Exercise: at which biaxial strain in the (001) plane does the density of InP (zinc blende) reach 4.614 g/cm³, within 0.004 g/cm³? We answer this with CHGNet 0.3.0 calculations in the chgnet package. Consider only -2, -1, 0, +1 and +2 %, since runs at any other setting are not possible here.

The run at -2 % returns 4.631 g/cm³. The value so far is too high. Since stretching a crystal usually lowers its density, the next setting is 0 %. It gives 4.580 g/cm³. A straight line through the last two runs reaches the target at about -1.3 %. The nearest available setting is -1 %, which gives 4.613 g/cm³. This lies within the tolerance, and the search ends.